For BaSb2O6 (P-31m), we search for the biaxial strain in the (11-20) plane that gives a minimum direct gap of 5.64 eV, within 0.01 eV. Each run uses GLLB-SC in GPAW. We take the structures from an earlier relaxation with PBEsol. We pick the answer from -3.6, -2.4, -1.2 and 0 %, because those are the only settings we can run.

Our first run uses 0 % and returns 5.76 eV.
We begin at the edge of the range and get a value that is too high. This leaves one direction open, so we continue with -1.2 % and obtain 5.74 eV.
The direction is right but the step falls short. A run at -2.4 % gives 5.70 eV.
From the last two runs, a linear estimate gives about -4.2 %. The nearest setting we can use is -3.6 %, and it gives 5.64 eV.
That is within the tolerance, so no further runs are needed.